**Finding the share of Ga replaced by Al that gives Ga2In2SeS3 (single layer) a chosen effective electron mass**

Using LDA in GPAW, we determine the share of Ga replaced by Al at which Ga2In2SeS3 (single layer) attains an effective electron mass of 0.224 mₑ, to within 0.006 mₑ. The structures come from a prior relaxation with r2SCAN. We compute this quantity only at 0, 25, 50, 75 and 100 %.

Starting at 0 %, we obtain a value of 0.194 mₑ. The search starts at one end of the range, where the value turns out too low. The remaining settings all lie on one side, and the run with 25 % returns 0.211 mₑ. A linear estimate from the last two runs puts the target near 44 %, so we run at 50 %, the closest available setting, and obtain 0.226 mₑ. This run satisfies the tolerance and completes the search.

The table below lists all runs described above in the order in which we performed them.

```
share replaced (%)  electron mass (mₑ)
0                                0.194
25                               0.211
50                               0.226
```